Screening crystals that contain gallium for electronic permittivity

Problem: find one of 11 crystals that contain gallium with an electronic permittivity of 6.849, allowing 0.200. Calculations use PBE in the unnamed plane-wave code, one candidate at a time.

From earlier calculations, the candidates have the following band gap:

```
candidate,band gap (eV)
Sc3Ga2InN6 (R3),1.778
Sc3GaInN5 (Cm),1.491
YAlGa4N6 (Cm),1.998
Ga2Te5 (I4/m),0.969
Al3GaS6 (R3),1.861
ScGa2InN4 (Pm),1.452
GaN (zinc blende),1.541
AlGa5N6 (P3m1),1.964
CsGaBrF2 (Imm2),3.160
Sc2AlGaN4 (Cm),1.042
YGaN2 (P-4m2),0.396
```

In earlier results for crystals that contain gallium, crystals with a larger band gap mostly have a lower electronic permittivity. This rule, which applies to crystals that contain gallium, directs the search.

A first calculation, for Ga2Te5, yields an electronic permittivity of 13.847.

The value exceeds the target, so the choice moves to a larger band gap. CsGaBrF2 (3.160 eV) gives 2.600.

The result is below target, so a smaller band gap is called for. YAlGa4N6 has 1.998 eV and comes out at 5.985.

A linear estimate based on the last two runs points to a band gap of about 1.701 eV. Sc3Ga2InN6, at 1.778 eV, is the nearest remaining choice and gives 6.777.

This is the required crystal. The search took four runs.